**Searching crystals of space group Imm2 for a wanted effective electron mass**

To find which of 11 crystals of space group Imm2 has an effective electron mass of 0.339 mₑ, within 0.020 mₑ, we run PBE calculations in VASP on one candidate at a time.

Each candidate's band gap is known from earlier calculations and is shown below.

| candidate | band gap (eV) |
|---|---|
| CaZn2TeS2 | 0.64 |
| ScTa2AlO8 | 2.73 |
| Ga2In3P5 | 0.69 |
| Ga5SbP4 | 0.47 |
| Cd3TeSeS | 0.44 |
| Al5SbAs3P | 1.10 |
| ScAlBi2O6 | 1.71 |
| Al3SbAs2 | 1.12 |
| Al5SbP4 | 0.58 |
| YScAlIn2N5 | 1.50 |
| Zr2HfGeO8 | 2.12 |

Among crystals of space group Imm2, a larger band gap mostly goes with a larger effective electron mass, according to earlier results. This helps us choose. First comes ScAlBi2O6: 0.668 mₑ. To come down, we choose Ga2In3P5, whose band gap is smaller, at 0.69 eV. Its result is 0.059 mₑ. The last two results give a linear estimate of about 1.16 eV for the band gap. Of the remaining crystals, Al3SbAs2, at 1.12 eV, is nearest, and it gives 0.346 mₑ. That matches 0.339 mₑ closely enough, and we have found our crystal.